At which biaxial strain in the (0001) plane does the minimum optical phonon frequency of PtS2 (CdI2 type) come to 284 cm⁻¹ within 1 cm⁻¹? This was determined from a series of PBE+D3(BJ) calculations performed with VASP. Runs are available at -1, 0, +1 and +2 % and at no other settings.

Starting at 0 %, we obtain 295 cm⁻¹. The value is too high. A further run at +2 % was needed to determine the direction of the trend, and gives 284 cm⁻¹. This meets the target of 284 cm⁻¹: at +2 %, the value is 284 cm⁻¹. In total, two runs were required.